Finding a crystal with a given volume per atom among crystals of two elements

The question is which of 14 crystals of two elements has a volume per atom of 9.95 Å³, within 0.60 Å³. The volume per atom is calculated for one candidate at a time, with PBEsol+D4 in the unnamed code.

The table below lists the mean atomic mass of each candidate. These values are already known.

| candidate | structure | mean atomic mass (u) |
|---|---|---|
| CdO | rock salt | 64.20 |
| SiC | P6_3mc | 20.05 |
| AgBr | rock salt | 93.89 |
| HfPd | CsCl type | 142.46 |
| NiO | rock salt | 37.35 |
| BAs | zinc blende | 42.87 |
| CoO | zinc blende | 37.47 |
| GaSb | zinc blende | 95.74 |
| FePt | P4/mmm | 125.46 |
| SnO2 | rutile | 50.24 |
| Hf2S | P6_3/mmc | 129.68 |
| La2O3 | P-3m1 | 65.16 |
| CaO | rock salt | 28.04 |
| CdS | zinc blende | 72.23 |

Earlier results for crystals of two elements show a pattern. Those with a higher mean atomic mass mostly have a larger volume per atom. This guides our choice among them.

AgBr is the first candidate. It gives a volume per atom of 22.22 Å³.

The result is too high. The search moves to a lower mean atomic mass. The next candidate is SiC, at 20.05 u. It yields 10.22 Å³.

The value meets the target of 9.95 Å³. The search ends with this crystal.